Which strain along [001] under uniaxial stress puts the mean nearest-neighbour distance of Ni6SiGe (P4/mmm) at 2.4700 Å, allowing 0.0007 Å either way? Runs with PET-OMat-S in UPET provide the answer. The calculations could be run only at -2, -1, 0, +1 and +2 %.

The search begins at +2 %, which gives 2.4812 Å. A known effect guides the next step: stretching a crystal usually moves its atoms apart. The value so far is too high. So the search moves to +1 %. That run gives 2.4771 Å. Drawing a straight line through the last two results points to about -0.7 %. The closest setting we can use is -1 %. It gives 2.4698 Å. That is within the tolerance, so the search ends here.